The thickness of a film with (110) faces at which the band gap of InN (zinc blende) reaches 1.19 eV, within 0.04 eV, was sought by calculations at the PBEsol level with CP2K 2026.2. The accessible settings are restricted to 3.5, 7.1, 10.6 and 14.1 Å, and no runs are possible at any other value.

Initially, 10.6 Å was used, and 0.42 eV was obtained. With the value below the target and only one run available, a second point was required. At 14.1 Å, 0.30 eV was obtained.

The value moved away from the target with the last step. A run at 7.1 Å, on the opposite side, gave 0.64 eV. Although the change was in the right direction, it was insufficient. A run at 3.5 Å, further on, yielded 1.19 eV. The tolerance is met, and the search is concluded with four runs in total.